The aim is to establish, by PBE calculations in VASP 6.6.1, the thickness of a film with (10-10) faces at which the minimum direct gap of ZnSe (wurtzite) equals 2.31 eV to within 0.03 eV. The geometries used here are those obtained from an earlier relaxation with PBEsol. For this study, calculations are possible at 3.4, 6.9, 10.3 and 13.8 Å and at no other setting.

A first calculation at 10.3 Å yields 1.77 eV.

This is too low, and a single run does not show which way to go, so a second run was made at 13.8 Å. It gives 1.68 eV.

The last step went the wrong way, so the next run was at 6.9 Å, on the other side. It gives 1.91 eV.

The step helped but did not go far enough. The next run, at 3.4 Å, gives 2.31 eV.

That lies within tolerance, and no further runs are needed.

The table below lists each run in turn, from first to last.

| thickness (Å) | minimum direct gap (eV) |
|---|---|
| 10.3 | 1.77 |
| 13.8 | 1.68 |
| 6.9 | 1.91 |
| 3.4 | 2.31 |